For Cu3Au (Cu3Au type), the question is which strain along [001] under uniaxial stress yields a mean nearest-neighbour distance of 2.641 Å, within 0.001 Å. The answer is sought through EAM calculations performed with LAMMPS. Calculations are available only at the following settings: 0, +0.5, +1 and +1.5 %.

The first run, at +1 %, gives 2.630 Å. Being too low, the result calls for a second run to establish the direction. At +0.5 %, the value is 2.636 Å.

The straight line through the previous two results meets the target at about +0.08 %. Taking the nearest available setting, 0 %, the value obtained is 2.641 Å. This lies within the tolerance, and the search ends here.